Screening crystals that contain oxygen for shear modulus

The search looks among 11 crystals that contain oxygen for one with a shear modulus of 27 GPa, within 4 GPa. Candidates are calculated one by one with PBEsol in VASP 6.6.1. Earlier calculations provide the formation energy of all candidates. They are listed here.

| candidate | formation energy (eV/atom) |
|---|---|
| PbZrO3 (cubic perovskite) | -2.523 |
| MgAs2O6 (P4_2/mnm) | -1.631 |
| Cd4SiGeO8 (P3m1) | -1.597 |
| K2MgO2 (Immm) | -1.594 |
| Ca4P2O (I4/mmm) | -1.730 |
| ZnOsO4 (P2/c) | -1.116 |
| NbMnO4 (Cmmm) | -2.298 |
| Li4H8Br3ClO4 (Pm) | -1.383 |
| CaTaNO2 (P4/mmm) | -2.381 |
| SrZrO3 (P4/mbm) | -3.398 |
| TaNbP2O10 (P4mm) | -2.578 |

For crystals that contain oxygen, earlier results link the formation energy to the shear modulus: where the formation energy is higher, the shear modulus is mostly lower. The choice of candidates follows this.

The search starts with Li4H8Br3ClO4, which gives 16 GPa. Too low, so the search moves to a lower formation energy. K2MgO2, with -1.594 eV/atom, gives 13 GPa. The result for K2MgO2 moved away from the target, against the rule of thumb. So the formation energy is not all that counts, and the search goes on. Since the value is below the target, Ca4P2O is chosen for its lower formation energy of -1.730 eV/atom. Its result is 47 GPa. With the value too high, the next candidate is Cd4SiGeO8, with a higher formation energy (-1.597 eV/atom). It yields 28 GPa. The search ends with this crystal, which meets the target of 27 GPa after four runs.